We screen 12 sheets that contain chlorine for an electron affinity of 3.31 eV, with a tolerance of 0.08 eV. Each calculation uses HSE06@PBE in GPAW and treats a single candidate. Before computing these properties, we relaxed each structure with PBE+D3(BJ). Previous calculations provide the band gap for all candidates. The table below collects them.

| candidate | form | band gap (eV) |
|---|---|---|
| CdGeCl6 | single layer | 3.876 |
| ZnCl2 | 3 layers | 5.435 |
| YCl3 | 2 layers | 6.414 |
| Li2ReCl6 | single layer | 2.924 |
| Bi2BrClO2 | single layer | 3.542 |
| Cd2HgCl6 | single layer | 4.210 |
| BiClO | 2 layers | 3.667 |
| ZrSnN2Cl2 | 2 layers | 2.583 |
| ZnCdCl4 | single layer | 5.430 |
| AlAgCl4 | 2 layers | 4.647 |
| Mg2Br3Cl | 2 layers | 5.961 |
| NaNbCl6 | single layer | 3.932 |

The choice of candidates follows a trend in earlier results for sheets that contain chlorine. There, a larger band gap mostly comes with a smaller electron affinity.

Our first candidate, NaNbCl6, yields 4.68 eV. The value lies above the target, so we move to a larger band gap. ZnCl2 has 5.435 eV and gives 3.32 eV. The search is complete after two runs, as this crystal meets the target within the tolerance.